In this section I try to find which of 11 crystals that contain iodine has a density of 4.66 g/cm³ to within 0.10 g/cm³, calculating the density of one candidate after another with LDA in SIESTA 5.4.2.

The following table gives the mean atomic mass of each candidate, which was known before the search.

| candidate | mean atomic mass (u) |
|---|---|
| CuAgI2 (P3m1) | 106 |
| MoAsI (R3m) | 99 |
| MgScTe2I (I-4m2) | 90 |
| CaMgAsI (Pmm2) | 67 |
| RbNaPb2I6 (P4/mmm) | 128 |
| CuBiPI (R3m) | 108 |
| Ca4BiI5 (I4/mmm) | 100 |
| Ca4PI5 (I4/mmm) | 83 |
| MgIBr (P3m1) | 77 |
| Be2BiI (P3m1) | 88 |
| MgZnSbI (P3m1) | 85 |

Previous results for crystals that contain iodine reveal a tendency for a higher mean atomic mass to accompany a higher density, and the candidates were chosen with this in mind. The first candidate is Ca4PI5, whose density comes out as 3.76 g/cm³. This is too low, so the next candidate should have a higher mean atomic mass: MgScTe2I, with a mean atomic mass of 90 u, which gives 4.61 g/cm³. This meets the target of 4.66 g/cm³ within the tolerance, so the search ends with this crystal after two runs.